At which biaxial strain in the (0001) plane does the volume per atom of GaGe2SbTe5 (P3m1) reach 27.888 Å³, within 0.070 Å³? This section answers the question with rev-vdW-DF2 calculations in Quantum ESPRESSO. The set of allowed settings is limited to -3, -1.5, 0, +1.5 and +3 %.

The search begins with a run at 0 %, which gives 28.283 Å³.

At this point the value is too high. It is known that stretching a crystal usually gives it more volume, so the search moves to -1.5 %. The result there is 27.913 Å³. This is within the tolerance, so the search ends after two runs.